This entry searches 13 crystals that contain phosphorus for a maximum zone-centre phonon frequency without LO shift of 335.36 cm⁻¹ within 8.00 cm⁻¹, calculating one candidate at a time by MACE-MPA-0 in MACE.

The following table collects the mean nearest-neighbour distances of the candidates, taken from earlier calculations.

<table>
<tr><th>candidate</th><th>mean nearest-neighbour distance (Å)</th></tr>
<tr><td>La4P2Se3 (P-6m2)</td><td>2.969</td></tr>
<tr><td>Ga2In3AsP4 (R3m)</td><td>2.504</td></tr>
<tr><td>LaCuPO (R-3m)</td><td>2.367</td></tr>
<tr><td>ZrHfCoP (P2_1/m)</td><td>2.486</td></tr>
<tr><td>Ce2AsP (R-3m)</td><td>2.922</td></tr>
<tr><td>Al6Sb2As3P (P3m1)</td><td>2.635</td></tr>
<tr><td>NaMg4As2P (P4/mmm)</td><td>2.758</td></tr>
<tr><td>CaZn2AsP (P3m1)</td><td>2.593</td></tr>
<tr><td>Al2GaAsP2 (Imm2)</td><td>2.393</td></tr>
<tr><td>Y2Pt2SbP (R3m)</td><td>2.736</td></tr>
<tr><td>Ga4P3N (Amm2)</td><td>2.189</td></tr>
<tr><td>GeP2Se4 (I-4m2)</td><td>2.571</td></tr>
<tr><td>Al3Ga4As6P (I-4m2)</td><td>2.459</td></tr>
</table>

Among crystals that contain phosphorus, a larger mean nearest-neighbour distance has mostly gone with a lower maximum zone-centre phonon frequency without LO shift in earlier results. I let this guide which candidate to try.

I start with LaCuPO and obtain 383.16 cm⁻¹.

The value exceeds the target. Next comes Ga2In3AsP4, with a larger mean nearest-neighbour distance of 2.504 Å, and it gives 339.02 cm⁻¹.

So this is the crystal the search was meant to find.